# Picking one of the crystals that contain copper by its formation energy

The search covers 13 crystals that contain copper, looking for a formation energy of -2.165 eV/atom within 0.040 eV/atom. I calculated the formation energy for one candidate at a time, with LDA in the unnamed plane-wave code. Previous calculations provide the mean nearest-neighbour distance of all candidates, as follows:

<table>
<tr><th>candidate</th><th>mean nearest-neighbour distance (Å)</th></tr>
<tr><td>CuSnO2 (P4mm)</td><td>1.98</td></tr>
<tr><td>Al2CoCu (P4/mmm)</td><td>2.45</td></tr>
<tr><td>Cu3Au4PdSn4 (C2/m)</td><td>2.66</td></tr>
<tr><td>AlCu (WC type)</td><td>2.54</td></tr>
<tr><td>Cu3Au3Sn2 (Amm2)</td><td>2.62</td></tr>
<tr><td>Ga2Cu2Se3S (P3m1)</td><td>2.34</td></tr>
<tr><td>NiCu2Au (P2/m)</td><td>2.55</td></tr>
<tr><td>AlCu (CsCl type)</td><td>2.53</td></tr>
<tr><td>NiCu3 (R-3m)</td><td>2.45</td></tr>
<tr><td>ZnNiCu2 (P4/mmm)</td><td>2.47</td></tr>
<tr><td>Sr3Fe2CuO6 (P4/mmm)</td><td>2.05</td></tr>
<tr><td>LaMg2Cu9 (P6_3/mmc)</td><td>2.52</td></tr>
<tr><td>Ni2CuAu5 (P2/m)</td><td>2.63</td></tr>
</table>

A helpful pattern from earlier work on crystals that contain copper is that those with a larger mean nearest-neighbour distance mostly have a higher formation energy. We can use that to decide which candidate to try.

1. For the first run I took NiCu3, and the result is -0.003 eV/atom.
2. This is more than the target, which points toward a smaller mean nearest-neighbour distance. Sr3Fe2CuO6, with 2.05 Å, gives -2.180 eV/atom.

That is close enough to -2.165 eV/atom, so the search stops with this crystal.